This section determines the pressure that brings the band gap of Sr2H2BrCl (P4mm) to 4.17 eV, to within 0.06 eV, using HSE06@PBE as implemented in GPAW 26.7.0. The atomic positions and cell shapes were optimized in advance with another method, PBEsol. Calculations are available only at the settings 0, 4, 8, 12 and 16 GPa.

A first calculation at 0 GPa gives a value of 5.05 eV. First run: extreme setting, value too high. Only the settings on one side remain, so 4 GPa comes next. Result: 4.72 eV. The last two results, joined by a straight line, point to about 10.7 GPa. Since the nearest available setting is 12 GPa, the next run is made there. It gives 4.18 eV. The result falls within the tolerance, which ends the search after three runs.